Task: find which of 11 bismuth-doped crystals has a change in volume per atom of 1.2 %, within 0.2 %. The change in volume per atom is calculated for one candidate at a time, with MACE-MPA-0 in MACE. The candidates and their distance to the site's neighbours, as found in earlier calculations, are as follows.

\begin{tabular}{lrrr}
\hline
candidate & crystal structure & defect & mean distance to neighbours (Å) \\
\hline
CdHg3Te2Se2 & Cmm2 & Bi-doped, cell of 32 atoms & 2.861 \\
MnCo2Sn & Heusler & Bi-doped, cell of 32 atoms & 2.629 \\
Mg2InSbN4 & Pmn2\_1 & Bi-doped, cell of 32 atoms & 2.346 \\
VO2 & P4\_2/mnm & Bi-doped, cell of 24 atoms & 2.210 \\
BaLi4Se2I2 & P4/mmm & Bi-doped, cell of 36 atoms & 2.722 \\
AlGaTeS2 & Imm2 & Bi-doped, cell of 30 atoms & 2.743 \\
SiGe & Imm2 & Bi-doped, cell of 32 atoms & 2.704 \\
ZrHfO4 & I-4m2 & Bi-doped, cell of 30 atoms & 2.281 \\
BeS & zinc blende & Bi-doped, cell of 54 atoms & 2.371 \\
Si3Ge3N8 & C2 & Bi-doped, cell of 28 atoms & 2.236 \\
AlB2Sb2As & P3m1 & Bi-doped, cell of 24 atoms & 2.389 \\
\hline
\end{tabular}

Earlier results on bismuth-doped crystals are used here. In that group, the change in volume per atom is mostly smaller where the distance to the site's neighbours is larger.

The first run is on Bi-doped SiGe. It gives 0.4 %.

Below target. Next candidate: Bi-doped MnCo2Sn, whose distance to the site's neighbours is smaller at 2.629 Å. Result: 1.1 %.

This is the crystal that was looked for. The search ends after two runs.